Tuning the density of Ni3Cu2AgSn2 (Pmm2) by biaxial strain in the (001) plane

At which biaxial strain in the (001) plane does the density of Ni3Cu2AgSn2 (Pmm2) come to 9.186 g/cm³, to within 0.010 g/cm³? Calculations with PBE in VASP are used to find out. Calculations are available only at the following settings: 0, +1.2, +2.4 and +3.6 %.

Run 1 at 0 % gives 9.274 g/cm³. Given that the present value is too high and that stretching a crystal usually lowers its density, the appropriate next setting is +2.4 %. It gives 9.104 g/cm³. A straight line through the last two runs reaches the target at about +1.2 %. The nearest available setting is +1.2 %, which gives 9.189 g/cm³. The result is within the tolerance, so no further runs are needed. Total: three runs.